With WC in SIESTA, 12 crystals of space group I4/mmm are calculated one at a time until an elastic constant C44 within 7.0 GPa of 179.2 GPa is found.

The mean nearest-neighbour distance of each candidate is known from earlier calculations and is listed below.

| candidate | mean nearest-neighbour distance (Å) |
|---|---|
| WSi2 | 2.605 |
| BaAu2Se2 | 2.916 |
| Mg | 3.086 |
| Mg3Pb2As2O2 | 2.480 |
| Sc2GaN3 | 2.169 |
| Zr2N2O | 2.039 |
| Na | 3.616 |
| In | 3.301 |
| BaLi2Se2 | 2.743 |
| Y2GaN3 | 2.209 |
| Sr2TiO4 | 2.102 |
| NbSi2 | 2.677 |

For crystals of space group I4/mmm, previous results show that the elastic constant C44 is mostly lower where the mean nearest-neighbour distance is larger. The next candidate is chosen with this in mind. WSi2 is calculated first, giving an elastic constant C44 of 206.6 GPa. This is too high, so a crystal with a larger mean nearest-neighbour distance is taken next: NbSi2, with 2.677 Å. It gives 183.8 GPa. This is the crystal that was sought, and the search ends.